The target is a density of 6.009 g/cm³ for TiRuO4 (P2_1/c), within 0.010 g/cm³. I varied the pressure and calculated each setting with MACE-MPA-0 in MACE. I can only run it at 0, 2.5, 5 and 10 GPa.

At 0 GPa, the first result is 5.898 g/cm³. The current value is too low. The relevant fact here is that pressure raises the density. Following it, the next setting is 2.5 GPa. That run gives 5.957 g/cm³. From the last two runs, a linear estimate gives about 4.7 GPa. The closest available choice is 5 GPa. The result there is 6.014 g/cm³. This one is within the tolerance. The search is finished.